Here we search 13 point defects in crystals that contain barium for one with a change in volume per atom of 4.40 %, with a tolerance of 0.20 %. Each step is an r2SCAN calculation in VASP for a single candidate.

From earlier calculations, we already know the distance to the site's neighbours of each candidate. They are listed here.

```
candidate  crystal structure                      defect  mean distance to neighbours (Å)
Ba2CaWO6                I4/m   K-doped, cell of 30 atoms                             3.02
BaMg2P2                P-3m1  Ag-doped, cell of 30 atoms                             2.67
Ba2CoWO6               Fm-3m  Sb-doped, cell of 40 atoms                             2.17
BaZn2As2              I4/mmm  Te-doped, cell of 25 atoms                             2.81
BaAl9Fe2              P6/mmm                    16.7% Au                             2.61
BaBiO3                  C2/m                     16.7% C                             2.20
Ba2ScNbO6              Fm-3m  La-doped, cell of 40 atoms                             2.30
BaF2                fluorite   K-doped, cell of 24 atoms                             2.75
BaAlBO3F2              P-62c                      25% La                             2.83
BaCl2               fluorite  Na-doped, cell of 24 atoms                             3.13
BaClF                 P4/nmm  Se-doped, cell of 24 atoms                             3.33
BaCdSbF               P4/nmm                    12.5% Si                             2.74
BaIr2P2               I4/mmm                      10% As                             2.50
```

For point defects in crystals that contain barium, earlier results suggest that a larger distance to the site's neighbours usually goes with a smaller change in volume per atom. This helps us decide which candidate to try. We start with K-doped Ba2CaWO6. The calculation gives 0.22 %. Since the value falls short, we look for a smaller distance to the site's neighbours. La-doped Ba2ScNbO6 has 2.30 Å, and its result is 4.24 %. The search ends with La-doped Ba2ScNbO6, at 4.24 %. That meets the target, and it needed two runs.